### Locating the strain along [100] under uniaxial stress at which AlB2PN2 (I-4m2) reaches a target band gap

We search for the strain along [100] under uniaxial stress at which the band gap of AlB2PN2 (I-4m2) reaches 0.735 eV within 0.020 eV, using PBEsol calculations in Quantum ESPRESSO. The available settings are limited to -3.6, -2.4, -1.2 and 0 %.

The first run, at 0 %, gives 0.839 eV. The result at the extreme setting exceeds the target, which leaves settings on a single side. Of these, -1.2 % is the next to run, and it returns 0.733 eV. The search therefore ends after two runs, since the result falls within the tolerance. Between the runs, exactly 0.735 eV corresponds to roughly -1.18 %.